# Share of Si replaced by Hf as a handle on the mean nearest-neighbour distance of Si2GeN4 (P2_1/m)

Here's a search for the share of Si replaced by Hf at which Si2GeN4 (P2_1/m) has a mean nearest-neighbour distance of 1.86 Å (tolerance 0.01 Å). All runs are PBEsol, done in VASP 6.6.1. Only 0, 25, 50, 75 and 100 % are available as settings for the runs, so intermediate values can't be checked directly.

The first run, at 100 %, gives 1.94 Å.

Since the first run used an extreme setting and its value was too high, the search can only move one way from there. The next run, with 75 %, gave 1.87 Å.

That's within the tolerance, so the search is done.